At what share of Ti replaced by Zr does the density of states near the Fermi level of TiO (P-62m) come to 0.169 states/eV per atom, within 0.005 states/eV per atom? Calculations with PBE in GPAW provide the answer. I could run the calculations only at the following settings: 0, 16.7, 50, 83.3 and 100 %.

My first calculation was made at 0 % and gave 0.201 states/eV per atom. At the extreme setting used first, the result came out too high. This left settings on one side only, and the following run, at 16.7 %, gave 0.197 states/eV per atom. The change was in the right direction but too small. A run at 83.3 % gave 0.126 states/eV per atom. According to a linear estimate, the target lies at about 43 %. The run at 50 %, as close to this as the settings allow, gave 0.171 states/eV per atom. The result meets the target of 0.169 states/eV per atom within the tolerance, which ended the search after four runs.